# Tuning the thickness of a film with (100) faces to reach a chosen surface energy in TiTaSi4 (Amm2)

Take TiTaSi4 (Amm2). We change its thickness of a film with (100) faces until the surface energy is 1.880 J/m², within 0.004 J/m². The calculations are r2SCAN, done in the unnamed plane-wave code. There are runs at 3.5, 5.3, 7.1 and 8.8 Å. Those are the only settings we can use.

First try: 5.3 Å. That gives 2.043 J/m². The result is too high. We need a second point to see the trend. At 7.1 Å we get 1.878 J/m². This is close enough to 1.880 J/m². We are done, after two runs.